# Target longitudinal speed of sound for Hf3AlN (Cmcm): scan of share of Hf replaced by Zr

At which share of Hf replaced by Zr does the longitudinal speed of sound of Hf3AlN (Cmcm) reach 5.671 km/s within 0.070 km/s? Determined by calculations with PET-OMAD-S in UPET. Only the settings 0, 33.3, 66.7, 83.3 and 100 % are available for runs.

At 33.3 %: 4.969 km/s. Too low, direction unknown from one run. Second run at 0 % gives 4.620 km/s. That step moved away from the target. At 66.7 %, on the other side, the result is 5.398 km/s. A straight line through the last two runs reaches the target at about 90 %. The nearest available setting, 83.3 %, gives 5.700 km/s. Done: 83.3 %, 5.700 km/s, after four runs.